Which of these 15 crystals of space group P6/mmm has a maximum zone-centre phonon frequency without LO shift of 478 cm⁻¹? We accept anything within 30 cm⁻¹ and check candidates one by one with PBEsol calculations in Quantum ESPRESSO. The table below lists the volume per atom for each candidate, taken from earlier calculations.

\begin{tabular}{lr}
\hline
candidate & volume per atom (Å³) \\
\hline
ScCo3B2 & 9.89 \\
Li2Pd & 13.51 \\
ZrTi2 & 18.63 \\
SrZn5 & 17.60 \\
TiB2 & 8.38 \\
InNi & 16.76 \\
LaH2F & 17.16 \\
Y2O3 & 18.17 \\
NbC2 & 8.78 \\
ScNi3B2 & 10.18 \\
La2O3 & 22.29 \\
NaZn2 & 17.79 \\
VB2 & 7.66 \\
LaB2 & 13.35 \\
LaCu5 & 15.08 \\
\hline
\end{tabular}

To choose the next candidate, we lean on earlier results for crystals of space group P6/mmm, which show that those with a larger volume per atom mostly have a lower maximum zone-centre phonon frequency without LO shift. We start with TiB2, and its maximum zone-centre phonon frequency without LO shift comes out as 902 cm⁻¹. The result exceeds the target. The next choice, LaCu5, has a larger volume per atom of 15.08 Å³ and gives 254 cm⁻¹. The linear estimate from the last two results is a volume per atom of about 12.76 Å³. We take LaB2 (13.35 Å³), the closest one left, and get 610 cm⁻¹. Linearly, the last two results point to a volume per atom near 13.99 Å³. The closest candidate still open is Li2Pd at 13.51 Å³, which gives 482 cm⁻¹. That settles it: this is the crystal we were looking for, found after four runs.